Which of the crystals that contain tantalum has the formation energy I am after

I am searching 16 crystals that contain tantalum for a formation energy of -2.6357 eV/atom, within 0.1000 eV/atom, calculating one candidate at a time with MACE-MPA-0 in MACE. I collected the mean nearest-neighbour distance of the candidates from earlier calculations:

| candidate | structure | mean nearest-neighbour distance (Å) |
|---|---|---|
| SrCaHfTaO6 | I-4 | 2.147 |
| Ta2Ni3 | P4/nmm | 2.597 |
| TiTaSi2 | Immm | 2.590 |
| Ta5NbC6 | Cmmm | 2.229 |
| K2TaNbO6 | P-31c | 2.151 |
| TaNbO4 | Pmmm | 2.017 |
| Ta2VSiC2 | I4mm | 2.192 |
| TaNb2N3 | P-3m1 | 2.196 |
| TiTa2C3 | I4/mmm | 2.193 |
| TaNb3B3C | R3m | 2.282 |
| Ta2Sn2O7 | Fd-3m | 2.096 |
| ZrTaNb4N6 | P3m1 | 2.235 |
| Ta2CuAgO6 | R32 | 2.053 |
| TiTaSi | half-Heusler | 2.615 |
| TaMo7N8 | P3m1 | 2.176 |
| Ta2VAl9 | Fmmm | 2.630 |

For crystals that contain tantalum, earlier results suggest that when the mean nearest-neighbour distance is larger, the formation energy is mostly higher as well. That guides my next pick. I started with Ta2VAl9 and got -0.3075 eV/atom. The result is above the target, so I picked Ta2VSiC2, with a smaller mean nearest-neighbour distance of 2.192 Å. Result: -0.3266 eV/atom. That is too high, so next is a crystal with a smaller mean nearest-neighbour distance: TaNbO4, at 2.017 Å. It gives -2.6806 eV/atom. This is within tolerance, so the search ends here after three runs.